There are 15 selenium-doped crystals to choose from, and the target is a substitution energy of -0.613 eV, within 0.100 eV. Each candidate gets its own MACE-MPA-0 calculation in MACE. The table below lists the change in volume per atom of each candidate, taken from earlier calculations.

\begin{tabular}{lrrr}
\hline
candidate & crystal structure & defect & change in volume (\%) \\
\hline
Ca2Be4As3P & Cm & Se-doped, cell of 50 atoms & -0.034 \\
MgZn2S3 & P3m1 & Se-doped, cell of 48 atoms & 0.734 \\
Ga2In3Sb3As2 & Cm & Se-doped, cell of 30 atoms & 0.785 \\
Th2BrN2Cl & P2\_1/m & Se-doped, cell of 24 atoms & -1.092 \\
Ga2InAsP2 & Imm2 & Se-doped, cell of 30 atoms & 0.127 \\
In2SbP & R3m & Se-doped, cell of 28 atoms & -1.187 \\
TaNbN2 & Pmm2 & Se-doped, cell of 24 atoms & 5.240 \\
CaS & zinc blende & Se-doped, cell of 32 atoms & 0.982 \\
Mg2PCl & R3m & Se-doped, cell of 28 atoms & 0.659 \\
ZnSnAs2 & I-42d & Se-doped, cell of 32 atoms & 0.259 \\
Al2CdS4 & spinel & Se-doped, cell of 28 atoms & 1.018 \\
GaAlP2 & P-4m2 & Se-doped, cell of 32 atoms & 0.665 \\
YIn3N4 & Pm-3m & Se-doped, cell of 32 atoms & 5.235 \\
AlGa4N5 & I-4 & Se-doped, cell of 30 atoms & 4.716 \\
Ca2ZrHfS6 & R3 & Se-doped, cell of 30 atoms & 0.859 \\
\hline
\end{tabular}

Earlier results for selenium-doped crystals show that those with a larger change in volume per atom mostly have a higher substitution energy as well, which helps guide the choice. Starting with Se-doped Mg2PCl, the calculation gives -0.225 eV. Since the value is above the target, Se-doped Ga2InAsP2 follows, its change in volume per atom of 0.127 % being smaller. It returns -0.289 eV. Too high, then. Next is Se-doped Ca2Be4As3P, whose change in volume per atom of -0.034 % is smaller, and it yields -0.582 eV. That matches the target of -0.613 eV, so this crystal is the one sought.